The task is to find, among 12 point defects in crystals that contain yttrium, one whose defect formation energy is 1.80 eV to within 0.40 eV. Each candidate is calculated in turn with PBEsol in VASP 6.6.1. The table below lists the outward shift of the neighbours for each candidate, taken from earlier calculations.

| candidate | crystal structure | defect | mean outward shift of neighbours (Å) |
|---|---|---|---|
| Y2ScAlN4 | R3m | N vacancy (next to 6 Y), cell of 31 atoms | 0.0 |
| Y2TeO6 | R-3 | Y vacancy, cell of 35 atoms | 0.3 |
| YRu3B2 | P6/mmm | B vacancy, cell of 35 atoms | 0.0 |
| YSc2In3N6 | P3m1 | Sc vacancy (site 1 of 2), cell of 35 atoms | 0.2 |
| YSc3InN5 | Cm | N vacancy (next to 2 In and 4 Sc), cell of 29 atoms | 0.1 |
| YPt2Si2 | P4/nmm | Si vacancy (4-fold site), cell of 29 atoms | -0.1 |
| YC2 | I4/mmm | C vacancy, cell of 23 atoms | -0.5 |
| YAl3 | P6_3/mmc | Al-on-Y antisite, cell of 24 atoms | -0.1 |
| Y2ScAlO6 | R-3 | Al vacancy, cell of 39 atoms | 0.2 |
| Y3Au3Sb4 | I-43d | Sb vacancy, cell of 39 atoms | -0.1 |
| NaLiY2Se4 | C2/m | Li vacancy, cell of 31 atoms | 0.0 |
| YSc4GaN6 | P2/m | N vacancy (site 3 of 4), cell of 23 atoms | 0.1 |

We can be guided by a trend seen before in point defects in crystals that contain yttrium: those with a larger outward shift of the neighbours mostly have a higher defect formation energy.

We start with the C vacancy in YC2. The calculation gives 0.49 eV.

Too low. We therefore choose the Si vacancy in YPt2Si2, whose outward shift of the neighbours is larger (-0.1 Å), and find 1.62 eV.

That matches the target of 1.80 eV, and the search is complete.